This section locates the thickness of a hydrogen-capped film with (110) faces at which the calculated electron affinity of GeSn (zinc blende) equals 3.657 eV, within 0.030 eV. All runs use PBEsol in GPAW 26.7.0. Runs can be carried out only at 4.3, 6.5, 8.7 and 10.8 Å, with no intermediate settings.

The first run, at 8.7 Å, gives 3.781 eV. This is too high, and one run does not show which direction lowers it. A second run at 10.8 Å gives 3.927 eV.

That step was in the wrong direction. A run on the opposite side, at 6.5 Å, yields 3.672 eV. This value falls inside the tolerance, which concludes the search.

For reference, each run is listed below in order of execution.

| thickness (Å) | electron affinity (eV) |
|---|---|
| 8.7 | 3.781 |
| 10.8 | 3.927 |
| 6.5 | 3.672 |